Calculations with LDA in GPAW are used to find a suitable pressure for TiNiGe (half-Heusler). The target is a mean nearest-neighbour distance of 2.40 Å. The tolerance is 0.01 Å. The available settings are limited to 0, 3, 6 and 12 GPa.

The search starts at 3 GPa. The result is 2.38 Å.

The current value is too low. It is known that pressure usually brings the atoms closer together. The search therefore moves to 0 GPa, which gives 2.40 Å.

The result is close enough to the target. The search finishes after two runs.